Question: which of 11 crystals with the rutile structure has a density of states near the Fermi level of 0.36 states/eV per atom, within 0.02 states/eV per atom? The density of states near the Fermi level is calculated for one candidate at a time with PBEsol in FLEUR. Before these calculations, all structures were relaxed using PBE. Already available for all candidates is the mean atomic mass, shown below.

| candidate | mean atomic mass (u) |
|---|---|
| MoO2 | 43 |
| Hg2B | 137 |
| IrO2 | 75 |
| VO2 | 28 |
| MgO2 | 19 |
| NbO2 | 42 |
| Zr2N | 65 |
| V2N | 39 |
| Ti2N | 37 |
| RuO2 | 44 |
| Ag2B | 76 |

Among crystals with the rutile structure, a higher mean atomic mass has mostly gone with a lower density of states near the Fermi level in earlier results, and the search uses this as a guide.

A first calculation for V2N returns 0.90 states/eV per atom.

The value is above target. A higher mean atomic mass should help, so Ag2B (mean atomic mass 76 u) was run next and gives 0.37 states/eV per atom.

Target of 0.36 states/eV per atom met. This crystal is the one the search was after.